PbTe (rock salt): adjusting biaxial strain in the (111) plane to reach a set density

The density of PbTe (rock salt) should come to 8.31 g/cm³, within 0.01 g/cm³. The biaxial strain in the (111) plane that achieves this is sought with PBEsol in GPAW. Runs are possible only at 0, +0.8, +1.6 and +2.4 %.

The first run, at +2.4 %, gives 8.19 g/cm³.

So far the result is too low, and stretching a crystal usually lowers its density. That points to +1.6 %, which gives 8.25 g/cm³.

A straight line through the last two runs reaches the target near +0.80 %. The nearest available setting is +0.8 %, which gives 8.31 g/cm³.

This lies within the tolerance. Done in three runs.